**Search over biaxial strain in the (0001) plane for a target strain normal to the plane of MgCr6Al2GaAs3 (P-6m2)**

At which biaxial strain in the (0001) plane does the strain normal to the plane of MgCr6Al2GaAs3 (P-6m2) come to -0.256 %, within 0.050 %? I used PET-OMAD-S calculations in UPET 0.3.1 to find out. I can only run the calculation at the following settings: -1, -0.5, +0.5 and +1 %.

A first calculation at +1 % gives -0.456 %.

So far the value is too low. Since a crystal that is stretched in a plane usually gets thinner across it, I moved to +0.5 %, which gives -0.229 %.

I accepted this value, since it lies within the tolerance, and made no further runs.